At which pressure does the lattice parameter b of YScGaN3 (Imm2) reach 4.682 Å, within 0.004 Å? Calculations with LAK in VASP 6.6.1 are used to answer this. Calculations are available at 0, 2.5, 5, 7.5 and 10 GPa and at no other settings.

At 0 GPa, the starting point, the result is 4.727 Å. So far the result is too high. It is known that pressure usually shortens the lattice parameters, and this points the search toward 5 GPa. The value there is 4.683 Å. The target of 4.682 Å is thereby met within the tolerance, after two runs in all.